The question here is at which share of Mg replaced by Zn the formation energy of Mg3As2P4 (P-43m) reaches -0.067 eV/atom, within 0.010 eV/atom. It is answered with r2SCAN calculations in VASP. For this question the available runs cover 0, 33.3, 66.7 and 100 % only.

Starting at 66.7 %, the calculation gives 0.011 eV/atom. This is too high, and since a single run does not show which way to go, a second one is made at 0 %, giving -0.155 eV/atom. By a linear estimate from the last two runs, the target should lie near 35 %. Using the closest available setting, 33.3 %, gives -0.071 eV/atom. With this the result falls inside the tolerance, so no further runs are needed.